# Selecting a crystal from chlorine-doped crystals by its change in volume per atom

Which of 10 chlorine-doped crystals has a change in volume per atom of 7.530 %, to within 0.300 %? To answer this, the change in volume per atom is calculated candidate by candidate with r2SCAN, using VASP. The following table lists the distance to the site's neighbours of each candidate, as known from earlier calculations.

| candidate | crystal structure | defect | mean distance to neighbours (Å) |
|---|---|---|---|
| Zn2CdO3 | R3 | Cl-doped, cell of 24 atoms | 2.588 |
| Mg3TeSeS | Imm2 | Cl-doped, cell of 30 atoms | 2.690 |
| ZrHf2C3 | P-3m1 | Cl-doped, cell of 24 atoms | 2.521 |
| LiBO2 | P2_1/c | Cl-doped, cell of 32 atoms | 1.922 |
| Zr2Sn2Se3S5 | Cm | Cl-doped, cell of 24 atoms | 2.801 |
| PbSe2 | I4/mcm | Cl-doped, cell of 24 atoms | 2.959 |
| Re3MoTe4S4 | R3m | Cl-doped, cell of 24 atoms | 2.408 |
| ZnIn4CdO8 | F-43m | Cl-doped, cell of 28 atoms | 2.610 |
| LiNO3 | R-3c | Cl-doped, cell of 30 atoms | 2.177 |
| PdTe2 | Pa-3 | Cl-doped, cell of 24 atoms | 2.897 |

Since earlier results for chlorine-doped crystals show a smaller change in volume per atom mostly accompanying a larger distance to the site's neighbours, this relation serves as a guide in the search.

The search starts with Cl-doped ZrHf2C3, whose change in volume per atom is calculated to be 3.054 %. This is too low, so the next candidate should have a smaller distance to the site's neighbours. We choose Cl-doped LiBO2, whose distance to the site's neighbours is 1.922 Å, and obtain 7.526 %. This crystal thus meets the target within the tolerance, which concludes the search after two runs.